# Search over biaxial strain in the (010) plane for a target density of Sn4Se5S3 (Cm)

The question is which biaxial strain in the (010) plane brings the density of Sn4Se5S3 (Cm) to 5.011 g/cm³ within 0.020 g/cm³. It is answered by runs with r2SCAN in VASP 6.6.1. The available settings are limited to -2, -1, 0, +1 and +2 %.

The search begins at 0 %, which gives 5.161 g/cm³. So far the value is too high. It is known that stretching a crystal usually lowers its density. This points to +2 % as the next setting. The result is 5.007 g/cm³. This meets the target of 5.011 g/cm³. The search took two runs. Interpolation between the runs puts exactly 5.011 g/cm³ at about +1.95 %.